Finding the biaxial strain in the (010) plane that gives WMo (Ama2) the wanted volume per atom

The volume per atom of WMo (Ama2) should come to 16.830 Å³, within 0.020 Å³. I searched for the biaxial strain in the (010) plane that does this, using EAM in LAMMPS 22 Jul 2025. The calculations can only be done at -0.8, 0, +0.8 and +1.6 %, so those are the values to pick from.

First I tried -0.8 %. The result was 16.402 Å³. The value is too low. From physics, stretching a crystal usually gives it more volume. So the next run uses +0.8 %. The result is 16.685 Å³. A straight line through the last two runs reaches the target at about +1.62 %. The nearest available setting is +1.6 %. It gave 16.823 Å³. This lies within the tolerance of the target. The search took three runs.